The question is this. Which of 12 gallium-doped crystals has a substitution energy of -0.69 eV, within 0.05 eV? The substitution energy is calculated for one candidate at a time, with PET-OMat-S in UPET. Earlier calculations give the change in volume per atom for every candidate. The following table lists them.

\begin{tabular}{lrrr}
\hline
candidate & crystal structure & defect & change in volume (\%) \\
\hline
Al3Cu & P-3m1 & Ga-doped, cell of 36 atoms & 0.2 \\
CdSnAs2 & I-42d & Ga-doped, cell of 32 atoms & -1.7 \\
Si & R-3 & Ga-doped, cell of 32 atoms & 0.3 \\
Ge & P6\_3/mmc & Ga-doped, cell of 36 atoms & -0.1 \\
CuAgHgGeTe4 & I-4 & Ga-doped, cell of 32 atoms & -0.3 \\
Zr2Ti2Si3Ge & Pm & Ga-doped, cell of 32 atoms & 0.6 \\
MoSiC2 & P3m1 & Ga-doped, cell of 32 atoms & 1.4 \\
Mg2Zn5O7 & R3m & Ga-doped, cell of 42 atoms & 0.6 \\
SrTi2PbO6 & I4mm & Ga-doped, cell of 40 atoms & 1.7 \\
Si2GeN4 & Cc & Ga-doped, cell of 28 atoms & 0.9 \\
LiAg2 & P-3m1 & Ga-doped, cell of 27 atoms & 0.3 \\
Pt2Ge & P-62m & Ga-doped, cell of 27 atoms & -0.2 \\
\hline
\end{tabular}

Earlier results suggest a rule that holds for gallium-doped crystals. Where the change in volume per atom is larger, the substitution energy is mostly higher as well. We follow this rule in choosing candidates.

1. A first calculation, for Ga-doped Zr2Ti2Si3Ge, gives a substitution energy of 0.30 eV.
2. Too high. We move to a smaller change in volume per atom and select Ga-doped CuAgHgGeTe4, with -0.3 %. There the value is -0.66 eV.

This crystal meets the requirement, and the search ends.